Calculations with PBEsol in the unnamed code are used, one candidate at a time, to find which of 15 crystals of space group P-6m2 reaches a longitudinal speed of sound of 7.771 km/s, allowing 0.100 km/s.

Earlier calculations have already provided the volume per atom of every candidate, summarised in the table that follows.

\begin{tabular}{lr}
\hline
candidate & volume per atom (Å³) \\
\hline
Mo2GeC & 12.69 \\
LaScO3 & 18.26 \\
TaW2C3 & 10.60 \\
InCuAg2 & 16.95 \\
Ca3SiTe & 29.16 \\
Nb2WCN2 & 10.62 \\
TaNi6Si4 & 11.66 \\
VWN2 & 9.26 \\
CoCu2Ag & 12.62 \\
TaV2N3 & 9.18 \\
Al2CuAg & 14.75 \\
VW2N3 & 9.53 \\
W3Mo2C5 & 10.24 \\
Sc2GaInO6 & 11.92 \\
Nb2SiC & 13.61 \\
\hline
\end{tabular}

Earlier results for crystals of space group P-6m2 show that those with a larger volume per atom mostly have a lower longitudinal speed of sound, and this guides the choice of candidates. The first candidate is TaNi6Si4, with a calculated longitudinal speed of sound of 6.308 km/s. As the result is too low, the search moves to a smaller volume per atom and takes TaV2N3 (9.18 Å³), which comes out at 8.451 km/s. Following a straight line through the last two results, the target should lie at a volume per atom of about 9.97 Å³. The nearest candidate still available is W3Mo2C5, with 10.24 Å³, and it gives 7.719 km/s. The result lies within the allowed deviation from the target, and this crystal ends the search.